The aim of this search is the share of Se replaced by Te that brings the mean nearest-neighbour distance of SiSnSe2S2 (single layer) to 2.518 Å within 0.005 Å. All runs use PET-MAD-S 1.6 in UPET. I have set up calculations at 0, 25, 50, 75 and 100 % only. Settings between these values are not possible.

My first calculation was at 0 %. The result is 2.443 Å. First run: extreme setting, value too low. Remaining settings lie on one side. Run at 25 % gives 2.466 Å. Fitting a line to the last two runs puts the target at about 82 %, so I went to 75 % as the nearest setting. It gives 2.517 Å. With 2.517 Å at 75 %, the target of 2.518 Å is met. In all I made three runs.